At which biaxial strain in the (100) plane does the minimum direct gap of Sc5InN6 (C2/m) come to 1.206 eV, to within 0.007 eV? Calculations with PBEsol in GPAW 26.7.0 are used to answer this. Calculations are available only at the following settings: -1, -0.5, 0, +0.5 and +1 %.

The search begins at 0 %, where the result is 1.176 eV. As the result falls short of the target and the direction of change is not yet known, a further run follows at +0.5 %, giving 1.210 eV. The deviation from the target is within the tolerance, and the search stops here.